### The pressure at which NiGe (Pnma) reaches a chosen shortest interatomic distance

The question was at which pressure the shortest interatomic distance of NiGe (Pnma) comes to 2.336 Å, within 0.003 Å. I answered it by calculations with PBE in the unnamed plane-wave code. As it stands, we can compute results at 0, 3, 7, 15 and 30 GPa and at no other settings.

A first run at 30 GPa gave a value of 2.273 Å.
It is known that pressure usually brings the atoms closer together. As the value was too low, the next run used 7 GPa, and the result was 2.328 Å.
The last two runs, joined by a straight line, suggest about 3.7 GPa. At 3 GPa, the nearest setting available, the result was 2.342 Å.
The target of 2.336 Å falls between the results for the neighbouring settings 3 GPa and 7 GPa. Since neither result is within the tolerance, no setting qualifies. The best available is 3 GPa, with 2.342 Å, and a linear estimate between the two results gives about 4.7 GPa.